Finding the biaxial strain in the (001) plane that gives AlCo2CuO4 (C2/m) a chosen strain normal to the plane

The question is this. At what biaxial strain in the (001) plane does the strain normal to the plane of AlCo2CuO4 (C2/m) reach 1.434 %, within 0.200 %? We answer it with PBEsol calculations in VASP 6.6.1. We can only run the calculations at -1.5, -0.75, +0.75 and +1.5 %.

A first calculation at +0.75 % gives −0.746 %. The current value is too low. It is known that a crystal that is stretched in a plane usually gets thinner across it. This points towards −0.75 %, which gives 0.784 %. A linear estimate from the last two points puts the target near −1.39 %. We run at −1.5 %, the closest setting on offer, and get 1.571 %. The result falls within the tolerance. No further runs are needed.

The following table gathers the runs just described. The order is that in which they were made.

```
strain (%)  normal strain (%)
0.75                   −0.746
−0.75                   0.784
−1.5                    1.571
```